To find the share of N replaced by As that brings the lattice parameter a of InN (zinc blende) to 5.1300 Å (within 0.0500 Å), a series of PBEsol calculations was run in VASP 6.6.1. Only the following settings can be checked: 0, 25, 50, 75 and 100 %.

Run 1 was made at 50 % and gave 5.5308 Å.

Too high. With only one point the direction is unclear, so 25 % was tried next, giving 5.2618 Å.

Continuing in the same direction to 0 % yields 4.9887 Å.

Since the results for 0 % and 25 % enclose the target of 5.1300 Å and both lie outside the tolerance, no available setting works. Of the two, 25 % is closer, giving 5.2618 Å. A straight line between them meets the target near 13 %.

Run log, in chronological order:

```
share replaced (%)   a (Å)
50                  5.5308
25                  5.2618
0                   4.9887
```